## Selecting from point defects in crystals that contain selenium by change in volume per atom

Target: a change in volume per atom of 1.419 % ± 0.090 %, sought among 9 point defects in crystals that contain selenium. Each candidate is a separate PET-OMat-S+D3(BJ) calculation in UPET.

The table below lists the distance to the site's neighbours of each candidate, taken from earlier calculations.

```
candidate	crystal structure	defect	mean distance to neighbours (Å)
ZrHfSe4	P-3m1	S-doped, cell of 36 atoms	2.5409
MgCd2Se2S	Imm2	As-doped, −1.2% biaxial strain in the (001) plane, cell of 30 atoms	2.5424
ZnHgSeS	Pmm2	Cl-doped, cell of 32 atoms	2.7479
ZrSnSe3S	Cm	Ta-doped, cell of 36 atoms	2.5611
Cd4Se3S	R3m	25% Au	2.5398
ZnCdSeS	Pmm2	Cl-doped, cell of 32 atoms	2.7195
W4TeSe4S3	P3m1	Bi-doped, cell of 36 atoms	2.8580
Zr2Hf3Se10	P-3m1	Te-doped, cell of 45 atoms	2.8668
Ga3InTeSe3	P3m1	S-doped, cell of 32 atoms	2.4261
```

Among point defects in crystals that contain selenium, a larger distance to the site's neighbours has mostly gone with a larger change in volume per atom in earlier results. The search used this as a guide. Starting with S-doped Ga3InTeSe3, the calculated change in volume per atom is −0.718 %. As the result falls short of the target, the next candidate has a larger distance to the site's neighbours. Cl-doped ZnCdSeS (2.7195 Å) yields 1.399 %. This crystal is therefore the one sought, and the search ends here.